### Finding the biaxial strain in the (11-20) plane that gives SiGe3 (R3m) a wanted density

Question: what biaxial strain in the (11-20) plane gives SiGe3 (R3m) a density of 4.562 g/cm³, within 0.020 g/cm³? Runs at several settings with Tersoff in LAMMPS 22 Jul 2025 answer it. Possible runs are restricted to the settings -2.4, -1.2, 0, +1.2 and +2.4 %.

A first calculation at -2.4 % gives 4.829 g/cm³.

Current value: too high. Because stretching a crystal usually lowers its density, the search moves toward 0 %. Result: 4.655 g/cm³.

A linear estimate through the two latest runs points to about +1.3 %. Taking the nearest setting, +1.2 %, we obtain 4.571 g/cm³.

Since this lies within the tolerance, the setting is accepted and the search ends.